The question is which of 11 crystals that contain ruthenium has a volume per atom of 15.76 Å³, within 0.10 Å³. The volume per atom is calculated for one candidate at a time, with SevenNet-0 in SevenNet 0.13.0.

For every candidate, the mean atomic mass is known beforehand. The following table gives it.

```
candidate      structure  mean atomic mass (u)
Sc3RuC4             Immm                    35
La2TiRuO6         P4/mmm                    52
TaNb2Ru9           P-3m1                   106
RuMoSi4           P4/mmm                    52
Ba2LaRuO6            R-3                    61
Ni2PdRuSi4            Pm                    55
RhRu                C2/m                   102
RuSnPb2O6           I4/m                    73
BaCaRu2O6         P4/mmm                    48
CoNiRuSi6           I4mm                    43
YRuBi       half-Heusler                   133
```

Earlier results for crystals that contain ruthenium show a pattern. Those with a higher mean atomic mass mostly have a larger volume per atom. This guides our choice among them.

The first crystal tried is Ba2LaRuO6. The result is 16.14 Å³. This result is too high. A crystal with a lower mean atomic mass is tried next. That is La2TiRuO6, with a mean atomic mass of 52 u. It gives 12.54 Å³. A linear estimate suggests a mean atomic mass of about 60 u. No remaining candidate is closer to this than Ni2PdRuSi4, at 55 u. The calculation gives 13.30 Å³. This search did not find a suitable crystal. For the target of 15.76 Å³, the wanted mean atomic mass should lie between 55 u and 61 u. This range follows from the results so far and from the rule used in the search. No candidate still to be tried falls in it. The closest result in three runs was 16.14 Å³, found for Ba2LaRuO6.